## Finding the strain along [11-20] under uniaxial stress that gives CaCdGeP2 (P6_3mc) a target uniaxial stress

You vary the strain along [11-20] under uniaxial stress for CaCdGeP2 (P6_3mc) until its uniaxial stress comes to 0.5 GPa within 0.1 GPa. The calculations run in SevenNet with SevenNet-l3i5. Only the settings -2, -1, +1 and +2 % are available for runs.

You start at +2 % and obtain 0.9 GPa. So far the result is too high. We know that more stretching needs more tensile stress. This tells us which side to search, and the next run uses -1 %, which gives -0.4 GPa. From a linear estimate, the target lies at about +1.1 %. You run the nearest setting, +1 %, which gives 0.4 GPa. This lies within the tolerance, so the search stops.